**Finding the biaxial strain in the (001) plane that gives La2AlPtSn2 (Imm2) a chosen density**

We want to find the biaxial strain in the (001) plane at which La2AlPtSn2 (Imm2) has a density of 7.460 g/cm³, give or take 0.008 g/cm³. To do so, we run calculations with SevenNet-l3i5 in SevenNet. It helps to keep in mind that the calculations cover just 0, +0.8, +1.6 and +2.4 %, and nothing beyond these settings.

The search opens at 0 %, with a result of 7.624 g/cm³. The value so far is too high. Since stretching a crystal usually lowers its density, the next setting to try is +0.8 %, on the side this points to. It gives 7.567 g/cm³. If the result changed in a straight line, the target would lie at about +2.30 %. The run at +2.4 %, the nearest available setting, gives 7.463 g/cm³. With this, the target of 7.460 g/cm³ is met within the tolerance, and no further runs are needed.